The aim was to find which of 12 crystals that contain lead had a minimum direct gap of 1.663 eV, within 0.100 eV. The minimum direct gap was calculated for one candidate at a time with r2SCAN in VASP. The structures used here had first been relaxed with PBEsol.

The table below gives the known mean atomic mass of each candidate.

```
candidate,structure,mean atomic mass (u)
Sr2HfPbO6,P4/m,65.7
Pb5SeS4,R-3m,124.3
Cs2SnPbCl6,P4/m,80.4
Si3Pb3N8,R3,58.4
Ta2Pb3O8,C2,85.5
NbInPb2O6,P4/mmm,71.8
ZrSn2PbO6,Fm-3m,63.2
CaTi2PbO6,P4mm,43.9
ZrAl2PbO6,Imm2,44.8
Ag2PbS2,P-3m1,97.4
Pb4Te2SeS,R3m,149.4
Si5PbN8,Pm,32.8
```

The choice of the next candidate was guided by earlier results for crystals that contain lead: in these, a higher mean atomic mass was mostly found together with a smaller minimum direct gap. The first calculation, for Ag2PbS2, gave a minimum direct gap of 0.645 eV. To raise the value, a lower mean atomic mass was needed. Sr2HfPbO6, with a mean atomic mass of 65.7 u, came next and gave 2.246 eV. The straight line through the two latest results met the target at a mean atomic mass of about 77.2 u, and Cs2SnPbCl6, at 80.4 u, was the nearest candidate left. It gave 1.680 eV. This crystal met the target of 1.663 eV and was therefore the one sought.